At what pressure does the density of AlTl3 (P-6m2) reach 9.704 g/cm³, within 0.030 g/cm³? Calculations with PBE in Quantum ESPRESSO are used to answer this. The available runs are limited to the settings 0, 0.5, 1 and 2 GPa.

The first calculation, at 0 GPa, yields 9.383 g/cm³. The last value was too low, and pressure raises the density. Accordingly, 0.5 GPa is tried next and yields 9.541 g/cm³.

From the last two runs, a linear estimate puts the target at about 1.02 GPa. At 1 GPa, the nearest setting to this, the result is 9.689 g/cm³. That result lies within the tolerance, and the search is complete.

All runs are summarised in the table below, in chronological order.

| pressure (GPa) | density (g/cm³) |
|---|---|
| 0 | 9.383 |
| 0.5 | 9.541 |
| 1 | 9.689 |